For ZrPbSeO2 (P4/mmm), runs with MACE-MPA-0 in MACE 0.3.16 were used to locate the pressure that gives a lattice parameter a of 4.1309 Å ± 0.0050 Å. Calculations are available only at the following settings: 0, 2.5, 5, 7.5 and 10 GPa.

At 0 GPa, the initial calculation yields 4.2025 Å.

As pressure usually shortens the lattice parameters, and the value obtained so far was too high, the search continued with 5 GPa. The result was 4.1547 Å.

A straight line through the last two runs reaches the target at about 7.5 GPa. The nearest available setting is 7.5 GPa, which gives 4.1327 Å.

This value lies within the tolerance of the target, and the search stops after three runs.